Calculations with CHGNet 0.3.0+D3(BJ) in the chgnet package determine the biaxial strain in the (001) plane at which the volume per atom of C (diamond) comes to 5.806 Å³, within 0.010 Å³. The available settings are limited to -1.5, 0, +1.5 and +3 %.

The first run, at 0 %, gives 5.606 Å³.
So far the value was too low. The next setting, +3 %, lies on the side indicated by the fact that stretching a crystal usually gives it more volume. Its result was 5.804 Å³.
This meets the target of 5.806 Å³ within the tolerance, and the search stops after two runs.